## Finding the biaxial strain in the (11-20) plane that gives CdSe (wurtzite) its wanted band gap

This search targets a band gap of 1.325 eV, within 0.020 eV, for CdSe (wurtzite). The variable is the biaxial strain in the (11-20) plane, and HSE06@PBE calculations in GPAW supply each value. The crystal structures rest on a relaxation with PBEsol, carried out before the present calculations. We restrict the runs to -1.6, -0.8, 0, +0.8 and +1.6 %, and no intermediate settings are computed.

At 0 %, the first calculation yields 1.434 eV. The value lies above the target. One run alone does not reveal the direction, so we try +0.8 % next and obtain 1.365 eV. The linear estimate from the last two runs points to about +1.26 %. We run the nearest available setting, +1.6 %, and obtain 1.289 eV. The target of 1.325 eV falls between the results for +0.8 % and +1.6 %, and no setting lies between these two. Neither result is within the tolerance. The best available choice is +1.6 %, with 1.289 eV, while a straight line between the two results reaches the target at about +1.22 %.